Among 10 crystals of space group C2/m, a crystal with a minimum direct gap of 1.4 eV within 0.1 eV is sought. The minimum direct gap is calculated for one candidate at a time, with SCAN in VASP 6.6.1. The crystal structures had been relaxed beforehand with PBEsol. Known values of mean atomic mass for all candidates are given in the following table.

```
candidate  mean atomic mass (u)
ScGaO3                       33
Sb4N3F3                      59
Pb4TeSeS2                   137
NaAgO2                       41
Al5InN6                      28
GaInO3                       47
Y2ScAlN4                     38
Lu2Si2O7                     47
Sc5InN6                      35
Y5InN6                       54
```

Among crystals of space group C2/m, a higher mean atomic mass has mostly gone with a smaller minimum direct gap in earlier results. The choice of candidate is guided by this.

For Sb4N3F3, the first candidate, a minimum direct gap of 0.4 eV is obtained. As the last value lies below the target, Y2ScAlN4, with a lower mean atomic mass of 38 u, follows. It yields 1.7 eV. A linear estimate from the last two results places the target at a mean atomic mass near 43 u. The closest remaining candidate is NaAgO2, at 41 u, which yields 1.4 eV. This is the crystal that was looked for. The search is concluded after three runs.